Question: at which share of Ga replaced by In does the band gap of AlGa2P3 (Imm2) reach 1.285 eV, within 0.030 eV? Calculations with PBE in VASP 6.6.1 answer it. Runs are available only at 0, 25, 50, 75 and 100 %.

At 0 %, the first run gives 1.682 eV.
The first run used the setting at the end of the range, and its value was too high. Only settings on one side remain. The next run uses 50 % and gives 1.469 eV.
A straight line through the last two runs reaches the target at about 93 %. The nearest setting available is 100 %. It gives 1.167 eV.
By a straight line through the last two results, the target lies near 80 %. So the next run is at 75 %. It gives 1.292 eV.
This is within the tolerance. The search ends.